The question is which of 9 crystals of space group R-3 reaches a minimum optical phonon frequency of 130 cm⁻¹ within 4 cm⁻¹. Each candidate gets its own PBEsol calculation in VASP. Earlier calculations give the following volume per atom for the candidates:

```
candidate  volume per atom (Å³)
CdTiO3                   11.778
RbAsF6                   15.409
Li8GeO6                   8.033
CdPbO3                   14.027
InAgGe2O6                13.678
ZnGeO3                    9.940
Ga2O3                    10.199
Al6Ag                    16.329
MgPdF6                   12.077
```

For crystals of space group R-3, earlier results suggest that the minimum optical phonon frequency is mostly lower when the volume per atom is larger. I pick the next candidate with this in mind. The first candidate is CdTiO3, and its minimum optical phonon frequency comes out as 112 cm⁻¹. Too low, so I move to a smaller volume per atom and pick ZnGeO3 (9.940 Å³). The result is 128 cm⁻¹. The result is close enough to 130 cm⁻¹, which makes this the crystal I was after.